**Finding the pressure that gives MnCrSe2 (P-3m1) a target lattice parameter a**

For MnCrSe2 (P-3m1), we search for the pressure that gives a lattice parameter a of 3.62 Å within 0.01 Å, using MACE-MPA-0 in MACE 0.3.16. A run is possible at 0, 2.5, 5 and 10 GPa, and at no setting in between or beyond.

The search begins at 0 GPa, which gives 3.80 Å. The current value is too high, and pressure usually shortens the lattice parameters. The search therefore continues with 2.5 GPa, where it finds 3.74 Å. The direction is right but the step is too small. A run further on, at 5 GPa, gives 3.70 Å. From a linear estimate through the last two points, the target lies near 10.0 GPa. We take 10 GPa, the nearest setting, and get 3.62 Å. The target, 3.62 Å, is reached within the tolerance, and the search stops.